### Finding the biaxial strain in the (0001) plane that gives KNbO3 (R3m) the right minimum direct gap

To settle which biaxial strain in the (0001) plane yields a minimum direct gap of 3.261 eV for KNbO3 (R3m), within 0.010 eV, a series of PBE calculations was run in VASP 6.6.1. Because runs can only be performed at -1, 0, +1 and +2 %, the question comes down to choosing among these settings.

The search begins at +1 %, where the result is 3.448 eV. Since the value is too high and the direction is not yet known, a second run is made at 0 %. It yields 3.357 eV. Fitting a straight line to the last two points puts the target near −1.1 %. At −1 %, the nearest setting available, the result is 3.258 eV. That falls inside the tolerance, which brings the search to a close.